**Looking through crystals of space group R3m for the right c-axis lattice thermal conductivity at 300 K**

The question was which of 10 crystals of space group R3m had a c-axis lattice thermal conductivity at 300 K of 28.0 W/(m K), within 2.0 W/(m K). We calculated the c-axis lattice thermal conductivity at 300 K one candidate at a time, with PET-OMAD-S in UPET. Here is the transverse speed of sound for each candidate, as known from earlier calculations.

| candidate | transverse speed of sound (km/s) |
|---|---|
| AlN | 5.969 |
| Al5Sb4As | 2.667 |
| AlGa3InP5 | 3.171 |
| Ga3In2P5 | 2.840 |
| AlGa3InSb5 | 2.148 |
| Ga3In2N5 | 3.310 |
| GaAlP2 | 3.493 |
| AlGaB2N4 | 5.578 |
| Al3In2As2P3 | 2.904 |
| GaInN2 | 3.214 |

Earlier results for crystals of space group R3m showed that those with a higher transverse speed of sound mostly had a higher c-axis lattice thermal conductivity at 300 K. We used that to guide the choice.

We started with Al3In2As2P3, which gave 8.3 W/(m K). The value was too low. Next came GaAlP2, a crystal with a higher transverse speed of sound (3.493 km/s), and it gave 38.8 W/(m K). From the last two results, a straight line gave about 3.284 km/s as the transverse speed of sound to aim for. Among the remaining crystals Ga3In2N5 was closest, at 3.310 km/s, and it gave 28.1 W/(m K). That matched the target of 28.0 W/(m K), and the search ended after three runs.